### Pt (fcc): determination of the pressure that yields a target transverse speed of sound

The target is a transverse speed of sound of 1.846 km/s for Pt (fcc), with an accepted deviation of 0.007 km/s. The required pressure is found from a series of PBEsol calculations in VASP 6.6.1. Calculations can be performed only at 0, 2.5, 5 and 10 GPa.

The initial setting is 0 GPa, for which the calculation gives 1.774 km/s.

Because the first run was placed at the end of the available range and its value was too low, the search is restricted to the settings on one side. The next run uses 2.5 GPa, and 1.809 km/s is obtained.

A straight line through the last two runs reaches the target at about 5.1 GPa. The nearest available setting, 5 GPa, is used next and gives 1.842 km/s.

The target is thereby met within the tolerance, so no further runs are made.

The runs are summarized in the following table in chronological order.

| pressure (GPa) | transverse speed of sound (km/s) |
|---|---|
| 0 | 1.774 |
| 2.5 | 1.809 |
| 5 | 1.842 |